This search determines the strain along [1-100] under uniaxial stress that brings the minimum direct gap of SiC (P6_3mc) to 4.967 eV, within 0.006 eV. Calculations use PBE0@PBE and are performed in GPAW 26.7.0. Structural relaxation was performed separately, with PBEsol. Runs are available only at the following settings: 0, +0.8, +1.6 and +2.4 %.

Run 1, at +1.6 %: 5.002 eV. This is above the target. One run does not show in which direction to move, so a second run is made at +2.4 %. It gives 4.964 eV. The tolerance is met. No further runs are made. Interpolating between the calculated points, 4.967 eV corresponds to a setting of about +2.337 %.